At which biaxial strain in the (001) plane does the minimum direct gap of Ge2SiN4 (spinel) reach 2.89 eV, within 0.01 eV? To answer this, we ran HSE06@PBE calculations in GPAW 26.7.0. The crystal structures were relaxed with PBEsol before these calculations. Keep in mind that results exist only at -2.25, -1.5, -0.75 and 0 %.

At 0 %, the first result is 2.94 eV.

An extreme setting was tried first. The value there is too high. Only one direction is left open. Setting −1.5 % is run next. It yields 2.84 eV.

Going by a straight line through the last two runs, the target should be at about −0.75 %. Running at the nearest setting, −0.75 %, gives 2.89 eV.

This lands within the tolerance around the target of 2.89 eV, so no further runs are needed.

Here are all the runs described above, in the order they were made.

| strain (%) | minimum direct gap (eV) |
|---|---|
| 0 | 2.94 |
| −1.5 | 2.84 |
| −0.75 | 2.89 |